Which of 12 crystals of space group C2/c has a band gap of 5.642 eV, within 0.200 eV? The band gap is calculated with PBEsol in VASP, one candidate at a time.

For every candidate the mean atomic mass is known in advance:

| candidate | mean atomic mass (u) |
|---|---|
| Cs3Bi2 | 163.3 |
| MoP4 | 44.0 |
| CuS | 47.8 |
| LiAgPtH2 | 62.4 |
| NiAs2 | 69.5 |
| V2O5 | 26.0 |
| CaSi2O5 | 22.0 |
| La2SO6 | 45.1 |
| AlHgW2O8 | 60.3 |
| MgH2SO5 | 15.4 |
| ScCuSi2O6 | 26.1 |
| Ba2TeO5 | 60.3 |

The choice is guided by earlier results for crystals of space group C2/c: where the mean atomic mass is higher, the band gap is mostly smaller.

For Ba2TeO5, the first candidate, the band gap comes out as 2.450 eV.

The last result is too low. A lower mean atomic mass points to CaSi2O5 (22.0 u), which gives 4.895 eV.

The result falls short of the target, so a crystal with a lower mean atomic mass follows. MgH2SO5, with 15.4 u, gives 5.631 eV.

A match. Search finished after three runs.